Biaxial strain in the (001) plane required for a given maximum atomic spin moment of MnAl (P4/mmm)

The aim is to find the biaxial strain in the (001) plane at which the maximum atomic spin moment of MnAl (P4/mmm) reaches 2.80 μB, within 0.01 μB. This is determined by calculations with r2SCAN in VASP. These calculations start from structures relaxed with a different method, PBEsol. The runs are restricted to the settings -1.2, 0, +1.2 and +2.4 %.

Starting at 0 % gave 2.65 μB. Being below the target, this value calls for a second run to show which way to go. At +1.2 %, 2.71 μB was obtained. From a straight line through the last two points, the target is expected at approximately +3.0 %, so the nearest available setting, +2.4 %, was used next, giving 2.79 μB. This lies within the tolerance, and the search was completed.